**Adjusting pressure to reach a target band gap in Li2MnO3 (C2/m)**

For Li2MnO3 (C2/m), we look for the pressure that gives a band gap of 1.48 eV within 0.01 eV. The band gap is calculated with LDA, using Quantum ESPRESSO. Runs can be done at 0, 3, 6, 9 and 12 GPa, and at no other setting.

We start at 0 GPa. The result is 1.56 eV. The result of the first run, made at the edge of the range of settings, was above the target. This leaves settings on one side only. Of these, 6 GPa is run next, with the result 1.53 eV. That was a step in the right direction, though not far enough. At 9 GPa, further on, the result is 1.51 eV. A straight line through the last two runs reaches the target at about 13.5 GPa. The nearest available setting is 12 GPa, and it gives 1.48 eV. This is within the tolerance, so the search ends.